# How to set the strain along [0001] under uniaxial stress so that AlN (wurtzite) reaches a chosen maximum zone-centre phonon frequency without LO shift

To find the strain along [0001] under uniaxial stress that brings the maximum zone-centre phonon frequency without LO shift of AlN (wurtzite) to 715.9 cm⁻¹ (within 2.0 cm⁻¹), I ran a series of PET-OMat-S calculations with UPET 0.3.1. The settings available are -2, -1, 0, +1 and +2 %. No other values can be run.

A first calculation at 0 % comes out at 707.9 cm⁻¹. This falls short of the target. To find out which way to move, the next run is at -1 %, and it comes out at 714.9 cm⁻¹. That is within the tolerance, so the search stops here.